The aim is to find the thickness of a film with (11-20) faces at which ZnS (P6_3mc) has a minimum direct gap of 2.70 eV, within 0.02 eV. Each run is a PBEsol calculation in GPAW. The available settings are 3.8, 5.7, 7.6 and 9.5 Å, and no others can be run.

The search starts at 3.8 Å. The result is 3.03 eV. The result of the first run, taken at an end of the available settings, is too high. This leaves the settings on one side only. With 7.6 Å, the calculation gives 2.64 eV. Since the target falls between the values at 3.8 Å and 7.6 Å, the next setting is 5.7 Å. It gives 2.69 eV. This result is close enough to the target, so no further run is needed.